Biaxial strain in the (0001) plane as a control on the minimum direct gap of Si5SnC6 (P3m1)

To determine the biaxial strain in the (0001) plane that gives Si5SnC6 (P3m1) a minimum direct gap of 2.621 eV (within 0.007 eV), I performed calculations with PBE in GPAW. The available data are limited to the settings -2.4, -1.2, 0, +1.2 and +2.4 %.

The first run, at +1.2 %, gives 2.602 eV. Being below the target, this result calls for a second run to establish the direction. At -1.2 % I obtain 2.354 eV. That step moved the value away from the target. The next run was therefore on the other side, at +2.4 %, and gives 2.620 eV. The result falls within the tolerance, and three runs were enough to reach it.